### Selecting from crystals that contain iron by density

This section searches 11 crystals that contain iron for one with a density of 8.385 g/cm³, within 0.300 g/cm³, calculating one candidate at a time with SevenNet-0 in SevenNet 0.13.0. The following table lists the known mean atomic mass of every candidate.

\begin{tabular}{lr}
\hline
candidate & mean atomic mass (u) \\
\hline
FeNi3Si2 (P-3m1) & 48.02 \\
FePd (R-3m) & 81.13 \\
FeRuBi2O6 (P4/mmm) & 67.09 \\
BeFeCoSi (F-43m) & 37.97 \\
Fe2CoPdB2 (Cm) & 49.78 \\
LiHfFeO4 (I-4m2) & 43.61 \\
LaSc2FeO6 (R32) & 38.07 \\
MnFeCo2Pt4 (Pmm2) & 126.12 \\
Zr6FeTe2 (P-62m) & 95.38 \\
Fe2Co3Au3 (P-4m2) & 109.92 \\
Fe2CoO4 (spinel) & 33.52 \\
\hline
\end{tabular}

Guiding the choice is a trend seen in earlier results for crystals that contain iron: a higher mean atomic mass mostly goes with a higher density. A first calculation, for BeFeCoSi, yields a density of 6.482 g/cm³. The next candidate, Fe2CoPdB2, has a higher mean atomic mass (49.78 u), as the last result was too low. It gives 8.377 g/cm³. That is close enough to 8.385 g/cm³, so the search stops after two runs.